At which biaxial strain in the (100) plane does the mean nearest-neighbour distance of YMnBi2 (I4/mmm) reach 3.0323 Å, within 0.0010 Å? To answer this, calculations with MACE-MPA-0 in MACE are run at several settings. The calculations, however, can only be carried out at 0, +1.5, +3 and +4.5 %, and at no other settings.

Starting at 0 %, we obtain 3.0221 Å.

The result up to this point is too low. It is known that stretching a crystal usually moves its atoms apart, so the setting has to be shifted accordingly, and with +3 % the calculation gives 3.0298 Å.

A linear estimate from the last two runs places the target at roughly +4.0 %, so the next run is at the nearest available setting, +4.5 %. It gives 3.0367 Å.

Between the neighbouring settings +3 % and +4.5 % the result passes the target of 3.0323 Å, but neither of them lands within the tolerance. The search therefore stops here, with +3 % as the closest setting at 3.0298 Å. Drawing a straight line between the two results, one would expect to hit the target at about +3.5 %.